# Determination of the biaxial strain in the (001) plane that sets the minimum direct gap of In2SiGeO7 (Cm)

Calculations with PBE in VASP determine which biaxial strain in the (001) plane brings the minimum direct gap of In2SiGeO7 (Cm) to 1.954 eV, within 0.020 eV. The available settings are restricted to -1.5, 0, +1.5 and +3 %.

At 0 %, the first calculation yields 2.240 eV. Above target. To find the direction, the next run is made at +1.5 %, which gives 2.097 eV.

Fitting a straight line to the last two results puts the target near +3.0 %. The run is made at +3 %, the nearest available setting, and gives 1.954 eV. The result matches 1.954 eV within the tolerance. The search ends here.